# Using the biaxial strain in the (100) plane to reach a given in-plane stress for Cd4TeSeS2 (Amm2)

At what biaxial strain in the (100) plane does the in-plane stress of Cd4TeSeS2 (Amm2) reach −0.953 GPa, to within 0.200 GPa? We answer this with calculations using Stillinger-Weber in LAMMPS. The runs are restricted to -1.6, -0.8, +0.8 and +1.6 %, and no other settings can be used.

We start at −1.6 %, which gives −1.791 GPa.

The value so far is too low. Since more stretching needs more tensile stress, the next setting should be +0.8 %, which gives 0.839 GPa.

A straight line through the last two runs reaches the target at about −0.84 %. The nearest available setting is −0.8 %, which gives −0.886 GPa.

That is within the tolerance, so the search finishes after three runs.